Which of 10 crystals that contain niobium has a mean nearest-neighbour distance of 2.8076 Å, within 0.0200 Å? We calculate the mean nearest-neighbour distance one candidate at a time with PBE in the unnamed plane-wave code.

We start from the known mean atomic mass of all candidates:

| candidate | structure | mean atomic mass (u) |
|---|---|---|
| Ca2ZrNbO6 | I4/m | 36.0 |
| CaNbFePbO6 | F-43m | 49.2 |
| LuNbGe2O8 | I-4m2 | 45.1 |
| Zr2NbW3N6 | P3m1 | 75.9 |
| Ba3SrNb2O9 | P-3m1 | 55.3 |
| Ti2TaNbMo4 | P2_1/m | 94.2 |
| ScTaNb2Re2 | Imm2 | 130.7 |
| TiTaNb5Ru7 | Amm2 | 100.1 |
| YNbSiGeS8 | I-4m2 | 44.9 |
| ZrHfNbN3 | Imm2 | 67.4 |

We let earlier results guide the choice: for crystals that contain niobium, the mean nearest-neighbour distance is mostly larger where the mean atomic mass is higher.

1. CaNbFePbO6 comes first. Its mean nearest-neighbour distance is 2.1568 Å.
2. We need a higher mean atomic mass and take TiTaNb5Ru7, with 100.1 u. It returns 2.6607 Å.
3. Too low, so we turn to a higher mean atomic mass and pick ScTaNb2Re2 (130.7 u). The result is 2.8021 Å.

This meets the target 2.8076 Å, so this crystal is the one we look for. The search ends after three runs.